The search covers 11 crystals that contain boron. Elastic constant C33 is calculated successively with PET-MAD-S 1.6 in UPET until a value within 20.0 GPa of 115.7 GPa is found.

The table lists the formation energy of every candidate, taken from earlier calculations.

\begin{tabular}{lr}
\hline
candidate & formation energy (eV/atom) \\
\hline
Al2InBSb4 (R3m) & 0.055 \\
Al5In2BN8 (P3m1) & -0.980 \\
Al2BAsP2 (P3m1) & -0.398 \\
B3P2N (P3m1) & -0.321 \\
GePbB12 (P4/mmm) & 0.221 \\
GaB2P3 (P3m1) & -0.280 \\
GaBBi2 (P3m1) & 0.510 \\
B8Sb3As2P3 (P3m1) & 0.043 \\
In5BN6 (P31m) & -0.145 \\
In2BAs2N (P3m1) & -0.028 \\
B5P2N3 (R3m) & -0.517 \\
\hline
\end{tabular}

Trend used for selection, valid for crystals that contain boron: a higher formation energy usually goes with a lower elastic constant C33, according to earlier results.

1. The search starts with In5BN6, which gives 288.0 GPa.
2. The result exceeds the target. The next choice, GePbB12, has a higher formation energy of 0.221 eV/atom and gives 363.4 GPa.
3. The result for GePbB12 moved away from the target, contrary to the rule of thumb. Formation energy is therefore not the only factor. Since the value is above the target, GaBBi2 is chosen for its higher formation energy (0.510 eV/atom). Result: 120.2 GPa.

This crystal fits the search, which ends after three runs.